This section searches for the thickness of a film with (11-20) faces at which MgZn2CdS4 (P3m1) has a band gap of 2.52 eV, within 0.03 eV. The runs use PBEsol in Quantum ESPRESSO. The data set covers 3.9, 5.9, 7.8 and 9.8 Å and no intermediate settings.

A first calculation at 5.9 Å yields 2.62 eV.

At this point the value is too high. To find out which way to go, a run at 9.8 Å is added, and it gives 2.38 eV.

Results at 5.9 Å and 9.8 Å lie on either side of the target, so 7.8 Å, lying between them, is next. It gives 2.51 eV.

With the target of 2.52 eV met within the tolerance, the search ends.